At which strain along [100] under uniaxial stress does the volume per atom of Al2Ga3N5 (I-4m2) come to 11.37 Å³, within 0.01 Å³? This is determined here by calculations with PBE, carried out in VASP. Runs can be performed at -1, 0, +1 and +2 %, and at no settings in between.

Starting from 0 %, the first result is 11.31 Å³. At this point the result is too low. It is known that stretching a crystal usually gives it more volume. This points the search toward +2 %, where the value is 11.42 Å³. According to a straight line through the previous two runs, the target lies at about +1.1 %. At +1 %, the setting closest to this, the calculation gives 11.37 Å³. That value is close enough to the target of 11.37 Å³, and no further runs are needed.